Which of the crystals of space group C2 comes closest to the wanted formation energy

Among 10 crystals of space group C2, one is sought whose formation energy equals -1.73 eV/atom to within 0.06 eV/atom. Candidates are calculated one by one with PBE in VASP.

For each candidate, the mean nearest-neighbour distance is already available from previous calculations.

```
candidate      mean nearest-neighbour distance (Å)
K4Na4SiGe3As8                                 2.77
Al2In6Sb5As3                                  2.66
Mg3HgGe2Se8                                   2.47
MgZn3Ge4O12                                   1.82
Al6Sb2AsP3                                    2.46
SiGe2PbO8                                     1.74
TaNbBi2                                       2.88
GaTlTeSe                                      2.74
MgSc3HfIn3O12                                 2.02
Na6TaNbO16                                    1.78
```

Earlier results for crystals of space group C2 show that those with a larger mean nearest-neighbour distance mostly have a higher formation energy. This guides the choice. TaNbBi2 is calculated first and gives a formation energy of 0.44 eV/atom. This is too high, so a crystal with a smaller mean nearest-neighbour distance is next: MgZn3Ge4O12, with 1.82 Å. It gives -1.70 eV/atom. This crystal is the one sought, and the search ends.